## The formation energy of crystals of space group I4mm and the search for a target value

Which of 9 crystals of space group I4mm has a formation energy of −0.3620 eV/atom, within 0.0900 eV/atom? To answer this, the formation energy was calculated one candidate at a time using PBE in VASP. From earlier calculations, the mean nearest-neighbour distance is available for every candidate, as shown in the following table.

```
candidate      mean nearest-neighbour distance (Å)
ScBiSO2                                     2.3526
BePb4Se4S                                   2.6200
Zr2HfSnPb4O12                               2.1587
NiWGe                                       2.6023
SrCaTi2O6                                   2.0201
ReMo2TeO12                                  1.8595
HfNbCrN3                                    2.0862
BaNi2SiPb                                   2.5766
VMoSe5                                      2.3428
```

Previous results for crystals of space group I4mm reveal a tendency for a larger mean nearest-neighbour distance to accompany a higher formation energy, and the candidates were chosen with this in mind. I started with SrCaTi2O6, and its formation energy comes out as −3.1381 eV/atom. Since the result is too low, I chose a crystal with a larger mean nearest-neighbour distance next, namely BePb4Se4S (2.6200 Å), and it gives −0.4144 eV/atom. That is within the tolerance, which identifies this crystal as the one being searched for.